**Finding the volume per atom that gives Lu (Pm-3m) the wanted pressure**

To find at which volume per atom the pressure of Lu (Pm-3m) comes to 2.4 GPa, within 0.3 GPa, we ran calculations with revPBE in VASP 6.6.1. Only the settings 30.24, 31.614, 32.989, 35.738 and 38.488 Å³ can be used for the calculations.

At 35.738 Å³, the first calculation gives -1.0 GPa. With the result too low, the choice of the next setting follows from the fact that a smaller volume means a higher pressure. Running 32.989 Å³ gives 1.2 GPa. The straight line through the last two points crosses the target at about 31.5 Å³. Running at 31.614 Å³, the closest available setting, gives 2.6 GPa. The value falls within the tolerance of the target, which completes the search in three runs.